# Finding the biaxial strain in the (11-20) plane that gives ZnHgSeS (P3m1) its target volume per atom

The question for ZnHgSeS (P3m1) is at which biaxial strain in the (11-20) plane its volume per atom reaches 24.199 Å³, within 0.020 Å³. We answer it with PET-MAD-S 1.6 calculations in UPET 0.3.1. For this study, runs are limited to -1, -0.5, 0, +0.5 and +1 %, with nothing in between.

At 0 %, the first result is 24.308 Å³. So far the result is too high. We know that stretching a crystal usually gives it more volume, so that points to -0.5 % as the next setting. It gives 24.196 Å³. That result is within the tolerance, which wraps up the search after two runs. Exactly 24.199 Å³ would fall at about -0.487 %, going by interpolation between the runs.